At which biaxial strain in the (100) plane does the volume per atom of Pt2Bi (P4/nmm) come to 20.27 Å³, within 0.01 Å³? PBE calculations in CP2K were used to find out. No runs could be made outside the settings -1, -0.5, 0, +0.5 and +1 %.

The first run, at 0 %, gave 20.31 Å³. The last result was too high. The next setting, −0.5 %, was chosen on the side indicated by the fact that stretching a crystal usually gives it more volume. It gave 20.27 Å³. The tolerance was met, and the search ended here.